Which of 8 crystals that contain molybdenum had a product of resistivity and mean free path of 9.860 ×10⁻¹⁶ Ω m², within 0.200 ×10⁻¹⁶ Ω m²? To find out, we calculated the product of resistivity and mean free path of one candidate at a time, using PBEsol in the unnamed plane-wave code.

The following table shows the Fermi velocity for each candidate, taken from earlier calculations.

| candidate | structure | mean Fermi velocity (×10⁵ m/s) |
|---|---|---|
| TaWMo2 | F-43m | 7.5 |
| TiMoGe | R3m | 1.8 |
| AlCuWMo | F-43m | 5.1 |
| Ti2GaMo | P4/mmm | 3.7 |
| Pd3Mo | I4/mmm | 3.8 |
| TiCu2Mo | P4mm | 2.1 |
| WMo | CsCl type | 6.4 |
| WMo | P4/nmm | 5.3 |

We used a trend seen in earlier results for crystals that contain molybdenum: those with a higher Fermi velocity mostly had a smaller product of resistivity and mean free path. This guided which candidate we picked.

As the first candidate we took Ti2GaMo. The result was 11.753 ×10⁻¹⁶ Ω m². Too high. We moved to a crystal with a higher Fermi velocity and chose AlCuWMo, at 5.1 ×10⁵ m/s. Its result was 9.220 ×10⁻¹⁶ Ω m². Since the value was too low, the next candidate needed a lower Fermi velocity. We took Pd3Mo (3.8 ×10⁵ m/s), which gave 9.725 ×10⁻¹⁶ Ω m². This crystal met the target of 9.860 ×10⁻¹⁶ Ω m² within the tolerance, so we stopped.